Our target is a formation energy of −0.33 eV/atom, with a tolerance of 0.02 eV/atom, somewhere among 8 crystals that contain gallium. We calculate the candidates one by one with PET-MAD-S 1.6 in UPET 0.3.1.

The following table gives the known mean atomic mass of each candidate.

<table>
<tr><th>candidate</th><th>structure</th><th>mean atomic mass (u)</th></tr>
<tr><td>NbGaN2</td><td>P3m1</td><td>47.66</td></tr>
<tr><td>AlGaPN</td><td>Pc</td><td>35.42</td></tr>
<tr><td>AlGa3Sb2As2</td><td>P3m1</td><td>78.69</td></tr>
<tr><td>AlGa2AsP2</td><td>Imm2</td><td>50.55</td></tr>
<tr><td>AlGaBiN</td><td>Pmm2</td><td>79.92</td></tr>
<tr><td>AlGaIn6N8</td><td>Pm</td><td>56.11</td></tr>
<tr><td>AgGaS2</td><td>R3m</td><td>60.43</td></tr>
<tr><td>Ga2BSbP2</td><td>P1</td><td>55.66</td></tr>
</table>

Among crystals that contain gallium, a higher mean atomic mass has mostly gone with a higher formation energy in earlier results, and the search uses this to choose the next candidate.

For the first candidate, AlGaBiN, the calculation gives −0.13 eV/atom.

The target lies below this result, so the search continues with AgGaS2, which has a lower mean atomic mass of 60.43 u. It yields −0.49 eV/atom.

The result is below the target. We move to a crystal with a higher mean atomic mass, AlGa3Sb2As2 at 78.69 u, and obtain −0.33 eV/atom.

That settles it after three runs: this crystal is the one we were looking for.